The task is to find, among 10 crystals that contain gallium, a crystal with a maximum zone-centre phonon frequency without LO shift of 686 cm⁻¹ to within 20 cm⁻¹. Each candidate is calculated in turn with PBEsol in the unnamed plane-wave code.

The bulk modulus of each candidate is known from earlier calculations and is listed in the following table.

| candidate | structure | bulk modulus (GPa) |
|---|---|---|
| GaInSb2 | C222 | 57.5 |
| AlGa3Bi3As | Pmm2 | 47.4 |
| Sc2GaC2 | I4/mmm | 133.2 |
| Ga7Sb2As2P3 | R3m | 67.4 |
| LaAlGa | P-6m2 | 68.7 |
| GaInCu2O4 | P-3m1 | 146.2 |
| YMgGaSnN4 | Pm | 129.3 |
| Ga2In2Sb3As | Cm | 49.7 |
| LiGaSeS | I2_12_12_1 | 42.4 |
| Ga2AsP | Pmn2_1 | 76.8 |

Previous results for crystals that contain gallium suggest that their maximum zone-centre phonon frequency without LO shift mostly rises with the bulk modulus, being higher where the bulk modulus is higher. This relation guided which candidates were tried.

1. The first calculation, for LaAlGa, yields 329 cm⁻¹.
2. This is too low, so a crystal with a higher bulk modulus comes next: Sc2GaC2, whose bulk modulus is 133.2 GPa. It gives 694 cm⁻¹.

This crystal therefore meets the target of 686 cm⁻¹, which completes the search after two runs.